## Identifying a crystal with a specified linear thermal expansion coefficient at 300 K among crystals of space group P4/mmm

The task is to identify, among 12 crystals of space group P4/mmm, one with a linear thermal expansion coefficient at 300 K of 5.39 ×10⁻⁶/K within 0.50 ×10⁻⁶/K. Calculations with PET-OMAD-S in UPET are carried out for one candidate at a time.

For each candidate, the shear modulus has been determined in earlier calculations. These values are as follows.

\begin{tabular}{lr}
\hline
candidate & shear modulus (GPa) \\
\hline
NbW3 & 98 \\
ZrAl & 53 \\
Ti2CuRu & 65 \\
AgPd & 48 \\
MgCdO2 & 70 \\
Cd3SnTe4 & 22 \\
K2BrCl & 9 \\
TaNbW2 & 60 \\
LaYSe2 & 23 \\
TaPt & 121 \\
CaMgS2 & 44 \\
LaSn2Pb & 15 \\
\hline
\end{tabular}

For crystals of space group P4/mmm, a higher shear modulus has mostly been accompanied by a smaller linear thermal expansion coefficient at 300 K in earlier results. This relation is used to direct the search.

1. The search started from AgPd, for which the calculated linear thermal expansion coefficient at 300 K is 12.77 ×10⁻⁶/K.
2. As the value is too high, the search moved to a higher shear modulus, taking MgCdO2 (70 GPa). The outcome was 16.00 ×10⁻⁶/K.
3. The result for MgCdO2 moved away from the target, contrary to the rule of thumb, which indicates that shear modulus is not the only factor. The search continues. Since the value exceeds the target, the next candidate was chosen with a higher shear modulus. This is NbW3, at 98 GPa, and the result was 5.10 ×10⁻⁶/K.

This crystal is therefore the one sought, and the search is concluded after three runs.